Using MEAM in LAMMPS 22 Jul 2025, I searched for the biaxial strain in the (001) plane at which the volume per atom of MnFe2Ni9 (Cmmm) equals 11.235 Å³, within a tolerance of 0.010 Å³. Please keep in mind that the runs are restricted to -1.5, -1, -0.5 and 0 %.

At 0 %, the first calculation gave 11.257 Å³. With the result too high, I relied on the fact that stretching a crystal usually gives it more volume. That points towards -0.5 %, which gave 11.205 Å³. Neither -0.5 % nor 0 % gives a result within the tolerance, although these two settings are neighbours and their results lie on either side of 11.235 Å³. Of the two, 0 % comes closest with 11.257 Å³. Interpolating linearly between them would put 11.235 Å³ at about -0.21 %.